### Setting the strain normal to the plane of LaAlSi (I4_1md) by varying the biaxial strain in the (001) plane

For LaAlSi (I4_1md), the biaxial strain in the (001) plane giving a strain normal to the plane of -1.4 % (within 0.1 %) is determined by a series of LDA runs in VASP 6.6.1. Calculations are available for -2.4, -1.2, +1.2 and +2.4 % only.

The search is started at -1.2 %, which gives 0.7 %.
It is known that a crystal that is stretched in a plane usually gets thinner across it. As the current value is too high, +2.4 % is run next and gives -1.4 %.
The target is thus met within the tolerance after two runs.